Using PBEsol in GPAW, we looked for the strain along [111] under uniaxial stress at which the mean nearest-neighbour distance of TaC (rock salt) equals 2.2173 Å to within 0.0005 Å. Because runs can only be done at -1.5, -0.75, 0, +0.75 and +1.5 %, the question has to be settled at one of these settings.

A first run at -0.75 % comes out at 2.2194 Å. Our current value is too high. Physics points the way here: stretching a crystal usually moves its atoms apart. Following that, we moved to -1.5 % and obtained 2.2172 Å.

This lies within the tolerance of the target, so the search ends here, after two runs. Between the runs, the value of 2.2173 Å would be hit exactly at around -1.466 %.